## Volume per atom as a criterion for choosing among crystals that contain lithium

This entry searches 10 crystals that contain lithium for a volume per atom of 17.87 Å³, allowing a deviation of 0.50 Å³. Each candidate is calculated separately with MACE-MPA-0 in MACE.

Known in advance for all candidates is the mean atomic mass, as listed here:

```
candidate,structure,mean atomic mass (u)
Li8Cd4PdSn3,Pm-3m,60.48
Li4Ge3SnN4O4,P1,30.27
LiTiO2,P-3m1,21.70
LiCdAgSiS4,I-4,47.94
Li4TiS4,I-42m,22.65
RbLi2H3,P-3m1,17.06
NaLi2CrF6,Fm-3m,20.29
LiCuH2,R-3m,18.13
Li5Sn2,R-3m,38.87
Li2DyIn,Heusler,72.80
```

Within crystals that contain lithium, earlier calculations show that a larger volume per atom mostly accompanies a higher mean atomic mass. Candidates are chosen with this in mind.

The first calculation concerns Li2DyIn, and the result is 20.06 Å³.

Since the value is too high, LiCdAgSiS4 is calculated next, its mean atomic mass (47.94 u) being lower. The result is 22.01 Å³.

The outcome for LiCdAgSiS4 departs from what the mean atomic mass would suggest, moving away from the target. With this in mind, the search is continued. Being too high, this result points to a crystal with a lower mean atomic mass. The choice falls on Li4Ge3SnN4O4 (30.27 u), which yields 11.93 Å³.

Drawing a straight line through the last two points, one expects the target at a mean atomic mass of roughly 40.68 u. Li5Sn2, with 38.87 u, lies nearest to this and yields 18.05 Å³.

This value agrees with the target of 17.87 Å³ within the tolerance, so this crystal is the one sought.